**Which of the crystals that contain oxygen meets a target volume per atom?**

Which of 9 crystals that contain oxygen has a volume per atom of 14.24 Å³, within 0.30 Å³? To answer this, the volume per atom is calculated candidate by candidate at the rVV10 level using the unnamed plane-wave code. The table below lists the previously known mean atomic mass of each candidate.

<table>
<tr><th>candidate</th><th>structure</th><th>mean atomic mass (u)</th></tr>
<tr><td>SnO</td><td>P4/nmm</td><td>67.4</td></tr>
<tr><td>H10C15O2</td><td>P-1</td><td>8.2</td></tr>
<tr><td>CdCu2SiO4</td><td>P4mm</td><td>41.4</td></tr>
<tr><td>H2C4NO</td><td>P2_1/c</td><td>10.0</td></tr>
<tr><td>PbO</td><td>Pbcm</td><td>111.6</td></tr>
<tr><td>CdSn5O6</td><td>Pm</td><td>66.8</td></tr>
<tr><td>MgO</td><td>P4/mmm</td><td>20.2</td></tr>
<tr><td>CuSnO2</td><td>P4/nmm</td><td>53.6</td></tr>
<tr><td>Y2Ge2O5</td><td>P-3m1</td><td>44.8</td></tr>
</table>

In the case of crystals that contain oxygen, earlier work shows that a higher mean atomic mass is largely associated with a larger volume per atom, and the search is steered accordingly. The first candidate, SnO, gives a volume per atom of 18.71 Å³. With the value too high, a lower mean atomic mass is sought, and MgO (20.2 u) is selected. It returns 15.86 Å³. The result is above the target, so H10C15O2, with a lower mean atomic mass of 8.2 u, is calculated next and gives 9.27 Å³. The last two results, joined by a straight line, point to a mean atomic mass of about 17.3 u. Among the candidates left, H2C4NO is nearest, with 10.0 u, and gives 10.49 Å³. On the basis of the results obtained and the rule guiding the search, the sought crystal is expected to have a mean atomic mass between 10.0 u and 20.2 u. None of the remaining untested candidates falls within this interval, and the search therefore ends without a match after four runs. The closest result was obtained for MgO, at 15.86 Å³.